The task: find the biaxial strain in the (0001) plane at which Ta4Nb3C7 (R-3m) has a volume per atom of 11.30 Å³, to within 0.03 Å³. We compute with PBE in the unnamed plane-wave code. Runs are possible at -2, -1, 0, +1 and +2 %, and at no other setting.

We begin with 0 %. The result is 11.24 Å³. We know that stretching a crystal usually gives it more volume. With the current value too low, this points to +1 %, which yields 11.39 Å³. No available setting meets the tolerance. The neighbours 0 % and +1 % bracket the target 11.30 Å³, and 0 % comes closest with 11.24 Å³. Linear interpolation between them puts the target at about +0.4 %.